## Picking a crystal from films with (11-20) faces that contain oxygen by its electron affinity

Among 10 films with (11-20) faces that contain oxygen, we look for one with an electron affinity of 2.43 eV, to within 0.10 eV. Calculations use PBEsol in SIESTA, one candidate per run. The geometries were taken from an earlier relaxation with PBE. The table below lists the band gap for each candidate, taken from earlier calculations.

| candidate | crystal structure | film | band gap (eV) |
|---|---|---|---|
| HgAs2O6(11-20) | P-31m | 9.9 Å | 1.81 |
| BaMnO3(11-20) | P6_3/mmc | 5.8 Å | 0.29 |
| RbLuSO(11-20) | R3m | 7.4 Å | 2.47 |
| WO3(11-20) | P6/mmm | 8.7 Å | 0.54 |
| MgTiO3(11-20) | R-3 | 10.2 Å | 2.84 |
| ScZnInO4(11-20) | R3m | 5.2 Å | 1.67 |
| MgSiO3(11-20) | R3c | 7.3 Å | 3.46 |
| AlGaO3(11-20) | R-3 | 7.4 Å | 2.13 |
| YAlO3(11-20) | R-3c | 8.0 Å | 3.88 |
| ZnAlInO4(11-20) | R3m | 8.2 Å | 1.65 |

Earlier results for films with (11-20) faces that contain oxygen point to a trend. A larger band gap mostly comes with a smaller electron affinity, so we pick candidates accordingly. For ZnAlInO4(11-20), the first crystal calculated, the electron affinity is 4.38 eV. That result is too high, so a crystal with a larger band gap comes next: MgSiO3(11-20), whose band gap is 3.46 eV. It gives 3.16 eV. The last value is too high. A larger band gap points to YAlO3(11-20), at 3.88 eV, which gives 2.47 eV. The result is close enough to 2.43 eV, so we have found the crystal we were after.